Calculations with LDA in GPAW 26.7.0 are used to identify which of 9 crystals of space group Pnnm has a band gap of 0.7 eV, to within 0.1 eV. They are done one candidate at a time. The geometries entering these calculations come from an earlier relaxation with r2SCAN. For all candidates, the mean atomic mass is known in advance:

```
candidate  mean atomic mass (u)
PtGe2                     113.4
CrB4                       19.0
OsS2                       84.8
CdCl2                      61.1
Mg2C3                      16.9
RuP2                       54.3
RuSb2                     114.9
RuAs2                      83.6
CaCl2                      37.0
```

Since earlier results for crystals of space group Pnnm show that a higher mean atomic mass mostly comes with a smaller band gap, the candidates are chosen with this in mind.

We begin with RuSb2, which gives 0.0 eV. The value is below the target, which points to a lower mean atomic mass. Accordingly, OsS2 (mean atomic mass 84.8 u) is calculated and gives 0.2 eV. Since the value lies below the target, RuAs2 follows, with its lower mean atomic mass of 83.6 u. It yields 0.4 eV. This is too low, so a crystal with a lower mean atomic mass is chosen next: CdCl2, with a mean atomic mass of 61.1 u. It gives 2.3 eV. After four runs, the search ends without a match. The results so far, together with the rule that guided the search, place the wanted crystal at a mean atomic mass between 61.1 u and 83.6 u, yet none of the remaining candidates falls within that interval. The closest result was obtained for RuAs2, at 0.4 eV.